Our target is a bulk modulus of 117.80 GPa for YPtSb (half-Heusler), within 0.80 GPa. We vary the share of Y replaced by Sc and calculate each setting with PBEsol in VASP. We restrict the search to 0, 25, 50, 75 and 100 %, since the setup allows runs at these settings only.

At 75 %, the first calculation yields 121.40 GPa. We are above the target, but one result cannot show the direction. A second run at 100 % gives 125.69 GPa.

The last two runs define a straight line that meets the target at roughly 54 %. We take 50 %, the nearest available setting, and obtain 117.34 GPa. That meets the tolerance, and the search for 117.80 GPa ends here.